At which thickness of a film with (10-10) faces does the mean nearest-neighbour distance of CdO (wurtzite) reach 2.1444 Å? A deviation of 0.0020 Å is allowed. The runs use MACE-MPA-0+D3(BJ) in MACE 0.3.16. The settings at which a calculation may be performed are restricted to 6.3, 9.4, 12.6 and 15.7 Å.

At 9.4 Å, the first run yields 2.1600 Å. The value is above the target. The direction is not yet known. A second run at 12.6 Å gives 2.1714 Å. The value moved away from the target. The direction must change. A run at 6.3 Å gives 2.1439 Å. The value is close enough to the target. No further runs are needed.